Let us find the biaxial strain in the (001) plane at which BiSb3Te2Se4 (Pm) reaches a band gap of 0.285 eV, to within 0.004 eV. We try settings one at a time, calculating each with VASP 6.6.1 at the PBE+D3 level. Only the settings 0, +0.8, +1.6 and +2.4 % are open to us, so we work with these.

At 0 %, the first calculation gives 0.348 eV.

We began at one end of the range and got a value above the target. The search can only continue in one direction now. Trying +1.6 % gives 0.283 eV.

This meets the target of 0.285 eV within the tolerance, which took two runs in all.

For the record, interpolation between the runs puts exactly 0.285 eV at roughly +1.551 %.